## A numerical search through crystals that contain boron for a wanted formation energy

I want to find, among 12 crystals that contain boron, one with a formation energy of -1.3723 eV/atom, within 0.1000 eV/atom. I compute the candidates one after another with r2SCAN in VASP. The mean atomic mass is already known for each candidate:

```
candidate           mean atomic mass (u)
La2B4BrClO8 (P1)                   35.28
GaIn2B3Sb6 (P3m1)                  88.53
LuScB2S6 (R-3)                     43.39
GaB2SbAs2 (P3m1)                   60.49
LaScB2O6 (R-3)                     30.15
Al2InBAs4 (Cm)                     59.91
ScBN2 (P3m1)                       20.95
Al5BAs6 (P3m1)                     49.60
LiSiBO4 (I-4)                      15.69
VWB2 (Amm2)                        64.10
Ta3Nb3B4C2 (P-3m1)                 74.07
SrHfB2C2 (P-3m1)                   51.96
```

In earlier results for crystals that contain boron, the ones with a higher mean atomic mass have mostly shown a higher formation energy. This guides which candidate I try next.

My first calculation is for LaScB2O6. It gives -3.3358 eV/atom. The last value is too low. I continue with VWB2, whose mean atomic mass of 64.10 u is higher, and get -0.6922 eV/atom. I estimate with a straight line through the last two results that the target lies at a mean atomic mass of about 55.37 u. The nearest remaining candidate, SrHfB2C2 (51.96 u), gives -0.2044 eV/atom. The result for SrHfB2C2 went against the expected direction, so the mean atomic mass is not all that matters. I carry on with the search. Since the result exceeds the target, I choose La2B4BrClO8, with a lower mean atomic mass of 35.28 u. It yields -2.9598 eV/atom. Linear estimate from the last two results: the target at a mean atomic mass near 44.89 u. The closest remaining candidate is LuScB2S6, with 43.39 u, and it yields -1.3135 eV/atom. This crystal is the one I was looking for, so the search ends here.